The thickness of a film with (001) faces needed for a chosen mean nearest-neighbour distance in CoPt (Pmma)

The question is at which thickness of a film with (001) faces the mean nearest-neighbour distance of CoPt (Pmma) reaches 2.50 Å, within 0.01 Å. We answer it with MEAM calculations in LAMMPS. Only 4.6, 9.1, 13.7 and 18.2 Å are possible settings for a run here.

We start at 9.1 Å and get 2.56 Å.

Too high, and with a single point the direction is unclear. A second run at 18.2 Å gives 2.61 Å.

The last step moved away from the target. At 4.6 Å, on the opposite side, we get 2.50 Å.

The result matches 2.50 Å within the tolerance, which ends the search after three runs.